The question is which biaxial strain in the (100) plane brings the density of Ba2Ca2Cu3HgO8 (P4/mmm) to 6.14 g/cm³, within 0.01 g/cm³. Calculations with PBEsol in VASP answer it. Runs are possible only at -1.5, -0.75, 0, +0.75 and +1.5 %.

At -1.5 %, the first result is 6.29 g/cm³. So far the result is too high. Since stretching a crystal usually lowers its density, the next setting is -0.75 %. It gave 6.23 g/cm³.

The result moved toward the target but did not reach it. A further step, to 0 %, gives 6.16 g/cm³. Right direction, too small a step. The next setting is +0.75 %. It yields 6.10 g/cm³. No setting meets the target. The neighbouring settings 0 % and +0.75 % bracket 6.14 g/cm³. Neither result is within the tolerance. The closer one is 0 %, at 6.16 g/cm³. A straight line between the two reaches 6.14 g/cm³ at about +0.25 %.